This section follows a search through 9 crystals that contain tellurium for a minimum direct gap of 1.920 eV, with a tolerance of 0.080 eV, where each candidate was calculated in turn with PBE+D3(BJ) in GPAW 26.7.0. The crystal structures used here had been relaxed beforehand with PBE.

The mean atomic mass, already known for each candidate, is listed in the following table.

```
candidate           mean atomic mass (u)
Zn2CdHgTe4 (Cm)                    119.3
Sb4Te3Se3 (C2/m)                   110.7
Mg2Cd2TeSe3 (P3m1)                  79.7
SrTe (rock salt)                   107.6
MgZn3Te4 (Cm)                       91.4
Be2TeSe (P-4m2)                     56.1
ZnCdTe2 (P3m1)                     108.2
MgTe (wurtzite)                     76.0
GaSbTe3 (Cc)                       114.9
```

Earlier results for crystals that contain tellurium show that those with a higher mean atomic mass mostly have a smaller minimum direct gap, and this guided the choice of candidates.

The first calculation, for GaSbTe3, gives a minimum direct gap of 0.652 eV. The value is too low, which points to a crystal with a lower mean atomic mass, and Mg2Cd2TeSe3, whose mean atomic mass is 79.7 u, yields 0.929 eV. Being too low, the result leads to Be2TeSe, a candidate with a lower mean atomic mass of 56.1 u. Its calculation gives 1.898 eV. The value is close enough to 1.920 eV to identify this crystal as the one sought, after three runs.